Among 10 crystals of three elements, the aim is to find one with a transverse speed of sound of 4.19 km/s, within 0.07 km/s, by calculating the transverse speed of sound with MACE-MPA-0+D3(BJ) in MACE 0.3.16 for one candidate after another.

For every candidate the mean atomic mass is already known, as listed below.

| candidate | mean atomic mass (u) |
|---|---|
| Si5PbN8 (R-3m) | 32.8 |
| Al2PN (P3m1) | 24.7 |
| Ba3SrO8 (Immm) | 52.3 |
| Mg4Zn3O7 (R-3m) | 29.0 |
| InPO4 (I4_1/amd) | 35.0 |
| SrZrO3 (cubic perovskite) | 45.4 |
| La2SeO6 (C2/c) | 50.3 |
| VGaO4 (Cmmm) | 30.8 |
| B6Sb5N (P31m) | 57.3 |
| In6SbAs5 (P3m1) | 98.8 |

Among crystals of three elements, a higher mean atomic mass has mostly gone with a lower transverse speed of sound in earlier results, and this guides the search.

1. Calculated first, VGaO4 gives 4.10 km/s.
2. Since the result is too low, the next candidate has a lower mean atomic mass. This is Mg4Zn3O7, at 29.0 u, and it gives 4.23 km/s.

The crystal thus meets the target within the tolerance, and the search ended.